# The lattice parameter a of Zr2HfO6 (P-3m1) as a function of pressure

The question for Zr2HfO6 (P-3m1) is which pressure puts its lattice parameter a at 3.590 Å, allowing 0.002 Å either way. We find out with PBE calculations in VASP 6.6.1. Calculations were possible only at 0, 2, 4 and 8 GPa.

At 0 GPa, the first calculation gives 3.608 Å. The value so far is too high. Since pressure usually shortens the lattice parameters, the next setting should lie on the side that corrects this, so we try 2 GPa, which gives 3.598 Å. A straight line through the last two runs reaches the target at about 3.6 GPa. The nearest available setting is 4 GPa, which gives 3.589 Å. That is close enough to the target of 3.590 Å, and the search stops after three runs.